Selecting among films that contain nitrogen by ionisation energy

The task is to find a crystal with an ionisation energy of 5.826 eV, within 0.050 eV, among 9 films that contain nitrogen. Each candidate is calculated separately with revPBE in GPAW 26.7.0. Before these calculations, the structures were relaxed with PBE. The band gap of each candidate has been calculated before. The table that follows reports these results.

```
candidate       crystal structure                   film  band gap (eV)
GaInAsN(11-20)               P3m1                  7.4 Å          0.339
AlGa2P2N(100)                Imm2                  3.6 Å          1.187
Si3N4(0001)                P6_3/m                  5.9 Å          2.272
ZnGeN2(010)                Pna2_1                  9.7 Å          1.573
BN(11-20)                wurtzite                  5.1 Å          3.977
AlGaAsN(11-20)                R3m                  7.1 Å          0.838
MgSiN2(100)                Pna2_1                 13.3 Å          2.260
Ga4AsP2N(100)                   –  8 Å, N at the surface          1.409
AlGa2N3(010)                 Imm2                  9.5 Å          2.037
```

For films that contain nitrogen, previous results link the two properties. A larger band gap usually comes with a higher ionisation energy. This guides the choice.

We begin with GaInAsN(11-20), which gives 4.507 eV.

The result falls short of the target. We therefore turn to MgSiN2(100), whose band gap of 2.260 eV is larger. Its value is 4.648 eV.

The next candidate, BN(11-20), has a larger band gap of 3.977 eV, since the last result was too low. It gives 6.435 eV.

Too high a result points to a crystal with a smaller band gap. The choice is Si3N4(0001), with 2.272 eV. It yields 5.814 eV.

Si3N4(0001) meets the target of 5.826 eV with 5.814 eV, after four runs.